### Films that contain antimony: screening by band gap

This record asks which of 13 films that contain antimony has a band gap of 1.63 eV, to within 0.09 eV. The band gap is calculated for one candidate at a time with r2SCAN in the unnamed plane-wave code. The candidates and their mean nearest-neighbour distances, as obtained in earlier calculations, are as follows:

\begin{tabular}{lrrr}
\hline
candidate & crystal structure & film & mean nearest-neighbour distance (Å) \\
\hline
InCdSbS(11-20) & R3m & 4.4 Å & 2.560 \\
AlIn4Sb3As2(11-20) & R3m & 4.5 Å & 2.630 \\
Sr2GaSbO6(100) & I4/m & 11.0 Å & 2.032 \\
BSbO4(110) & I4\_1/amd & 8.9 Å & 1.586 \\
Li3SbO4(100) & I4/mmm & 10.4 Å & 1.972 \\
Al2GaInSbAs3(010) & Cm & 8.3 Å & 2.487 \\
Al3In3SbAs3P2(10-10) & P31m & 18.6 Å & 2.469 \\
GaSb(110) & – & 9 Å, Sb at the surface & 2.630 \\
LaPd2Sb2(100) & P4/nmm & 9.3 Å & 2.731 \\
Zr6ZnSb2(10-10) & P-62m & 19.8 Å & 2.852 \\
Ga5Sb3As2(100) & Imm2 & 8.4 Å & 2.519 \\
AlGaSbP(11-20) & R3m & 8.3 Å & 2.424 \\
AlGa2SbAs2(11-20) & P3m1 & 8.2 Å & 2.469 \\
\hline
\end{tabular}

Earlier results for films that contain antimony show that those with a larger mean nearest-neighbour distance mostly have a smaller band gap, and this guided the choice of candidates. The search begins with GaSb(110), whose band gap comes out at 0.70 eV. To bring the value up, a candidate with a smaller mean nearest-neighbour distance is needed. Sr2GaSbO6(100), whose mean nearest-neighbour distance is 2.032 Å, gives 1.59 eV. This crystal is therefore the one sought, and the search ends here.